### Crystals of space group I4/mmm screened by mean nearest-neighbour distance

This search looked among 11 crystals of space group I4/mmm for one with a mean nearest-neighbour distance of 2.787 Å, within 0.030 Å. Candidates were calculated one after another using LAK in VASP. The mean atomic mass of every candidate was already known and is listed below.

```
candidate	mean atomic mass (u)
Sr2TiO4	41
La2MgO4	52
Y2Sc2GaN5	41
Nb2W3	147
Ba3In2O5F2	63
W3Mo2	149
YPd2Si2	72
HfAu2	191
LuRu2Si2	87
Cr2Ga	58
NaAgO	49
```

The choice of the next candidate was guided by earlier results for crystals of space group I4/mmm: in these, a higher mean atomic mass was mostly found together with a larger mean nearest-neighbour distance.

The search started from La2MgO4, which gave 2.150 Å. The result was below the target, and the next candidate was chosen with a higher mean atomic mass. This was W3Mo2 (149 u), which gave 2.762 Å. This crystal satisfied the target within the tolerance, and no further candidates were checked.